Among 11 crystals of space group F-43m, one with a minimum direct gap of 0.566 eV, within 0.100 eV, is sought. Each candidate gets its own r2SCAN calculation in VASP 6.6.1. Structures were relaxed beforehand with PBEsol. The table gives the mean atomic mass of each candidate, known in advance.

| candidate | mean atomic mass (u) |
|---|---|
| BaSrHfTiO6 | 55 |
| ZnAl4CdO8 | 30 |
| CsRbInAgBr6 | 92 |
| CsNaGeF6 | 38 |
| MgSc4ZnSe8 | 64 |
| GeSn5N8 | 56 |
| MgSc4ZnO8 | 28 |
| Li5AsO | 18 |
| SrCaZrTiO6 | 36 |
| HgSO4 | 49 |
| CaTaSbO6 | 49 |

Guide for the choice: in earlier results for crystals of space group F-43m, mean atomic mass and minimum direct gap mostly move in opposite directions, a higher mean atomic mass with a smaller minimum direct gap. The search begins with Li5AsO, whose minimum direct gap is 0.985 eV. Since the value is too high, MgSc4ZnO8 is tried next for its higher mean atomic mass of 28 u. It gives 4.248 eV. Contrary to the rule of thumb, MgSc4ZnO8 moved away from the target, so the mean atomic mass is not all that matters. The search continues. Since the value is too high, MgSc4ZnSe8 is tried next for its higher mean atomic mass of 64 u. It gives 0.935 eV. That is too high, so the next candidate should have a higher mean atomic mass: CsRbInAgBr6, with 92 u, which gives 0.545 eV. Found after four runs: this crystal is within the tolerance of the target value.